The task is to find the biaxial strain in the (10-10) plane at which HfWN2 (P-6) has a strain normal to the plane of -2.22 %, to within 0.30 %. The calculations use MACE-MPA-0 in MACE. Calculations are available only at the following settings: -1.6, -0.8, +0.8 and +1.6 %.

We begin at -0.8 %, where the calculation gives 2.30 %.

Because a crystal that is stretched in a plane usually gets thinner across it, a result that is too high tells us which side to search on. The next run uses +1.6 % and gives -2.19 %.

Since this lies within the tolerance, the search is finished.